# Choice of the biaxial strain in the (0001) plane for a given minimum direct gap of SiC (P6_3mc)

At which biaxial strain in the (0001) plane does the minimum direct gap of SiC (P6_3mc) reach 3.003 eV, within 0.009 eV? We answer this with WC calculations in SIESTA. The crystal structures were relaxed beforehand with PBEsol. Only the settings 0, +1.5, +3 and +4.5 % can be used.

At 0 %, the first run gives 3.041 eV. The first run was at an end of the available range, and the result came out too high. This leaves settings on one side only. The next choice is +1.5 %, which gives 3.037 eV. The last step went the right way but not far enough. The next run is at +3 %. It gives 3.003 eV. This lies within the tolerance. The search stops here, after three runs.